The search here runs through 14 crystals that contain arsenic, looking for a minimum direct gap of 1.00 eV within 0.05 eV. Each candidate is calculated in turn with r2SCAN, using VASP. Before these calculations, the crystal structures had been relaxed with PBEsol.

For every candidate, the mean atomic mass is known in advance, as follows.

| candidate | structure | mean atomic mass (u) |
|---|---|---|
| Al2GaIn3As3P3 | Cm | 65 |
| GaInAsP | P3m1 | 73 |
| RuAsP | Pmn2_1 | 69 |
| TiCdAsP | R3m | 67 |
| Ga2In3As2P3 | R3m | 73 |
| CaMg2BiAs | P3m1 | 75 |
| MgAs2O6 | P4_2/mnm | 30 |
| AlIn2AsP2 | I-4m2 | 66 |
| AlGa3As2P2 | P-4m2 | 56 |
| PtAs2 | Pa-3 | 115 |
| Li2NbAsO6 | R3 | 28 |
| BaGa2As2 | P2_1/c | 85 |
| GaIn3As2P2 | Pmm2 | 78 |
| Ga4InAs5 | R3m | 77 |

Guided by earlier results for crystals that contain arsenic, the search relies on the finding that those with a higher mean atomic mass mostly show a smaller minimum direct gap.

Starting with Ga2In3As2P3, the calculation gives 0.49 eV.

Since the value is below the target, AlGa3As2P2 follows, its mean atomic mass of 56 u being lower. It returns 1.63 eV.

A straight line through the last two results puts the target at a mean atomic mass of about 65 u. Of the candidates left, Al2GaIn3As3P3 comes nearest (65 u), and it gives 1.52 eV.

Above the target, then. Next in line is RuAsP, chosen for its higher mean atomic mass of 69 u, and it gives 1.02 eV.

That matches the target of 1.00 eV, so this crystal is the one sought.